### Which of the crystals of space group Fmmm has the wanted shear modulus

Among 11 crystals of space group Fmmm, the question is which has a shear modulus of 106 GPa, within 3 GPa. To answer it, candidates are calculated in turn with EAM in LAMMPS 22 Jul 2025. For each candidate, the mean nearest-neighbour distance is already known from previous calculations:

```json
[
  {"candidate": "WMo6", "mean nearest-neighbour distance (Å)": 2.7290},
  {"candidate": "Ag2Mo5", "mean nearest-neighbour distance (Å)": 2.7241},
  {"candidate": "Fe2Co3Pd3", "mean nearest-neighbour distance (Å)": 2.6212},
  {"candidate": "Fe2Co3Pt3", "mean nearest-neighbour distance (Å)": 2.5834},
  {"candidate": "TiMo4", "mean nearest-neighbour distance (Å)": 2.7160},
  {"candidate": "AgW2", "mean nearest-neighbour distance (Å)": 2.7288},
  {"candidate": "AgW4", "mean nearest-neighbour distance (Å)": 2.7307},
  {"candidate": "TaW4", "mean nearest-neighbour distance (Å)": 2.7409},
  {"candidate": "Ta2Mo3", "mean nearest-neighbour distance (Å)": 2.7426},
  {"candidate": "TiW4", "mean nearest-neighbour distance (Å)": 2.7299},
  {"candidate": "Fe2Co3Ni3", "mean nearest-neighbour distance (Å)": 2.5077}
]
```

Within crystals of space group Fmmm, the shear modulus has mostly been higher where the mean nearest-neighbour distance is larger, according to earlier results. This rule, limited to crystals of space group Fmmm, steers the choice of candidates.

For TaW4, the first candidate, the calculated shear modulus is 134 GPa. Because this is too high, we try Fe2Co3Pd3, which has a smaller mean nearest-neighbour distance (2.6212 Å), and obtain 57 GPa. The last two points, on a straight line, reach the target at a mean nearest-neighbour distance near 2.6974 Å. The nearest candidate still untried is TiMo4 (2.7160 Å), which gives 99 GPa. A straight line through the last two results puts the target at a mean nearest-neighbour distance of about 2.7318 Å. Of the candidates left, AgW4 comes nearest (2.7307 Å), and it gives 105 GPa. With this result the search is complete, and this is the crystal that was looked for.